In this example we had 11 crystals of space group P3m1 and wanted to find one with a mean nearest-neighbour distance of 2.470 Å, within 0.030 Å. We calculated the mean nearest-neighbour distance with PBEsol in GPAW 26.7.0, one candidate at a time. The table below lists the mean atomic mass of each candidate, which was already known before the search.

| candidate | mean atomic mass (u) |
|---|---|
| Mg2Zn4Te3Se3 | 77.5 |
| TaNbVC3 | 60.1 |
| Al5GaSb2As4 | 62.3 |
| BaBeS2 | 52.6 |
| InAu | 155.9 |
| Al2BSb2As | 63.9 |
| PtSi5SnC5 | 42.9 |
| NbWSi3C5 | 42.1 |
| Co5CuAg2 | 71.7 |
| MnMoH | 50.6 |
| Hf3Nb2 | 144.3 |

Our choice was guided by earlier results for crystals of space group P3m1. In those, a higher mean atomic mass had mostly come with a larger mean nearest-neighbour distance.

We began with BaBeS2 and obtained a mean nearest-neighbour distance of 2.329 Å.

We were below the target. Following the rule of thumb, we tried Al2BSb2As, whose mean atomic mass of 63.9 u is higher. The result was 2.421 Å.

Using a linear estimate from the last two results, we expected the target at a mean atomic mass of about 69.9 u. Among the remaining candidates, Co5CuAg2 was nearest, at 71.7 u. It gave 2.486 Å.

The value lay within the tolerance, so this crystal was the one, and the search was complete after three runs.